For Au2PbP2 (Cmcm), I searched for the biaxial strain in the (001) plane that gives a density of 10.36 g/cm³ within 0.02 g/cm³, using calculations with vdW-DF-cx in SIESTA. Runs were possible only at -1.5, -0.75, 0, +0.75 and +1.5 %, so I had to choose from these values.

I began with a run at 0 %, which gave 10.46 g/cm³.

The value so far was too high. Since stretching a crystal usually lowers its density, I moved to +1.5 %, which gave 10.24 g/cm³.

Using the last two runs for a linear estimate, I expected the target at roughly +0.68 %. At +0.75 %, the closest setting I had, the result was 10.35 g/cm³.

The result is within the tolerance, which ended the search after three runs.